For ScAl3O6 (P-3m1), the pressure is changed until the band gap is 4.10 eV, within 0.01 eV. All runs are done with PBE in VASP 6.6.1. Only the values 0, 4, 8 and 12 GPa can be sampled in the calculations.

The starting point is 0 GPa. It gives 4.07 eV.

Run one used the outermost setting, and the value came out too low. The remaining settings are all on one side. The search moved to 4 GPa. This run gave 4.10 eV.

This meets the target of 4.10 eV within the tolerance. The search ends.